### Dependence of the Young's modulus of VMoGe4 (Cmme) on share of Ge replaced by Si

At which share of Ge replaced by Si does the Young's modulus of VMoGe4 (Cmme) equal 378 GPa, within 1 GPa? r2SCAN calculations in the unnamed code are used to answer this. Runs are available at 0, 25, 50, 87.5 and 100 % and at no intermediate or further settings.

A first run at 0 % results in 308 GPa.

The first run used a setting at one end of the available range, and the result was too low. Only settings on one side are therefore left, and 25 % was run next. It gave 328 GPa.

From the last two runs, a linear estimate gives roughly 88 %. The next run is therefore at 87.5 %, the nearest possible setting, and gives 376 GPa.

Since the value moved toward the target but did not reach it, the next run is at 100 %, further in the same direction. It gives 381 GPa.

Neither 87.5 % nor 100 % gives a result within the tolerance, although 378 GPa lies between the two, and no setting lies between them. Of the two, 87.5 % is closer, with 376 GPa. A linear estimate puts the target at about 92 %.